For Mn3W2Si (P6_3/mmc), we look for the strain along [0001] under uniaxial stress that gives a density of 12.75 g/cm³ within 0.01 g/cm³. Each run is a calculation with PBEsol in Quantum ESPRESSO 7.5. Only the settings -3.6, -2.4, -1.2 and 0 % can be used in the calculations.

A first calculation is made at −3.6 %. The result is 12.83 g/cm³.
It is known that stretching a crystal usually lowers its density. With the present value too high, the search therefore continues with −2.4 %, and the result is 12.76 g/cm³.
This agrees with the target of 12.75 g/cm³ within the tolerance, which concludes the search after two runs.